**Which biaxial strain in the (0001) plane gives BN (P6_3/mmc) the wanted band gap**

To find the biaxial strain in the (0001) plane that gives BN (P6_3/mmc) a band gap of 3.458 eV within 0.020 eV, I ran LDA calculations in PySCF. These values rest on structures relaxed with r2SCAN+rVV10. Runs are possible only at -1.5, 0, +1.5 and +3 %.

At +3 %, the first run gives 3.141 eV. With the first run at the limit of the range giving a value that was too low, every remaining setting lies on one side of it. Next in line was 0 %, which gave 3.357 eV.

From a straight line through the last two points, the target falls at about -1.4 %. At -1.5 %, the nearest setting, the result is 3.467 eV. This meets the target of 3.458 eV within the tolerance, and the search stops after three runs.